For ZrHf3O8 (Amm2), the share of Hf replaced by Ti that gives a lattice parameter b of 6.28 Å within 0.04 Å is determined with PET-MAD-S 1.6, using UPET. Runs are restricted to 0, 33.3, 66.7 and 100 %.

The initial calculation is performed at 33.3 % and yields 7.06 Å.

A second run at 0 % is needed, because the first value is too high and one run gives no direction. It yields 7.17 Å.

The search is reversed after a step in the wrong direction, and 66.7 % is calculated next, giving 6.97 Å.

The last step went the right way but not far enough, so 100 %, further on, is run next. It gives 6.30 Å.

With 6.30 Å at 100 %, the target is reached.